**Finding a crystal with a chosen density among crystals of the CdI2 type that contain tellurium**

Among 9 crystals of the CdI2 type that contain tellurium, one with a density of 6.48 g/cm³ is wanted. Results within 0.10 g/cm³ count as a match. The density comes from PBE calculations in VASP, done for one candidate after another.

The table below shows the known mean atomic mass of each candidate.

```
candidate  mean atomic mass (u)
BeTe2                        88
TeS2                         64
Sn2Te                       122
MoTe2                       117
Be2Te                        49
PtTe2                       150
Cd2Te                       117
PdTe2                       121
AsTe2                       110
```

We use a trend to guide the search. For crystals of the CdI2 type that contain tellurium, earlier results link a higher mean atomic mass to a higher density in most cases.

The first candidate is Be2Te. Its density comes out as 5.03 g/cm³. The result falls short of the target. The next crystal needs a higher mean atomic mass. BeTe2 fits this with 88 u. Its result is 6.36 g/cm³. The value lies below the target. A crystal with a higher mean atomic mass is therefore next. This is AsTe2, at 110 u. The result is 6.43 g/cm³. This crystal meets the target. No further candidates need to be checked.